At which share of Ge replaced by C does the volume per atom of Si5Ge6Sn (Pm) reach 11.8 Å³, to within 0.3 Å³? We answer this with PBEsol calculations in VASP. We can run the calculations at 0, 16.7, 50, 83.3 and 100 %, and at no other settings.

The first run, at 50 %, gives 16.2 Å³. Too high so far, and with one point the direction is unknown. The run at 83.3 % gives 12.6 Å³. That moved toward the target but not far enough. The next run, at 100 %, gives 11.2 Å³. Neither 83.3 % nor 100 % gives a result within the tolerance, although the target of 11.8 Å³ lies between them and no setting lies between the two. Of these, 100 % is closest, with 11.2 Å³. Drawing a straight line between the two results, the target would be reached at about 93 %.